Among 8 crystals of space group P4_2/mnm that contain iron, a crystal with a density of 7.89 g/cm³ within 0.20 g/cm³ is sought. The density is obtained for one candidate after another from r2SCAN calculations in VASP 6.6.1. The table below lists the known mean atomic mass for each candidate.

| candidate | mean atomic mass (u) |
|---|---|
| Ga3Fe | 66.3 |
| Tl3Fe | 167.2 |
| Ta2FeO6 | 57.1 |
| Fe2TeS6 | 48.0 |
| Fe2TeO6 | 37.3 |
| Fe2TeSe6 | 79.2 |
| FeF2 | 31.3 |
| In3Fe | 100.1 |

Earlier results for crystals of space group P4_2/mnm that contain iron show that those with a higher mean atomic mass mostly have a higher density. This guides the choice of the next candidate.

1. The search begins with FeF2. Its density is calculated as 4.33 g/cm³.
2. The result lies below the target, so Fe2TeSe6 is taken next because of its higher mean atomic mass of 79.2 u. It gives 5.65 g/cm³.
3. From a straight line through the previous two results, the target should lie at a mean atomic mass of about 160.5 u. The nearest remaining crystal, Tl3Fe at 167.2 u, gives 11.10 g/cm³.
4. A linear estimate from the last two results places the target near a mean atomic mass of 115.4 u. The closest remaining candidate is In3Fe, at 100.1 u. Its result is 7.97 g/cm³.

This crystal matches the target of 7.89 g/cm³ within the tolerance. The search ends after four runs.